## Finding the share of Sn replaced by Pb that gives SiGeSn (Cm) a chosen mean nearest-neighbour distance

Using r2SCAN in VASP 6.6.1, we determine the share of Sn replaced by Pb at which SiGeSn (Cm) attains a mean nearest-neighbour distance of 2.473 Å, to within 0.001 Å. We compute this quantity only at 0, 25, 50, 75 and 100 %.

At 50 %, the calculation yields 2.481 Å. This lies above the target, and one point cannot show how the value changes, so a second run follows at 0 %. It gives 2.468 Å. Drawing a straight line through the two latest results places the target at about 19 %. At the nearest setting, 25 %, we find 2.473 Å. This result lies within the tolerance, and the search ends.